The task: find the biaxial strain in the (10-10) plane at which Sc2InN3 (P-3m1) has a volume per atom of 11.463 Å³, within 0.030 Å³. We calculate with r2SCAN in the unnamed code. Runs are available at -2, -1, 0, +1 and +2 % and at no other setting, so the answer must be one of these.

At +2 %, our first run yields 12.144 Å³. The value so far is too high. Since stretching a crystal usually gives it more volume, we move to +1 %, which gives 11.968 Å³. We fit a straight line to the last two runs and read off about -1.9 %. The run at -2 %, nearest to that, gives 11.450 Å³. This result meets the target within the tolerance, and the search ends.